Runs with PBEsol in VASP 6.6.1 are used to pin down the share of Ca replaced by Sr at which the lattice parameter c of Ca2ZnN2 (I4/mmm) equals 12.716 Å, to within 0.010 Å. For reference, the available settings are 0, 25, 50, 75 and 100 %, and no others.

A first calculation at 50 % comes out at 12.586 Å. As the value is too low and a single run gives no direction, the next run is at 0 %. It comes out at 12.462 Å. The value moved away from the target, so we turn back and try 75 % on the other side, which gives 12.638 Å. Going the right way, though not yet far enough. At 100 % the result is 12.711 Å. That is near enough to 12.716 Å. Search finished after four runs.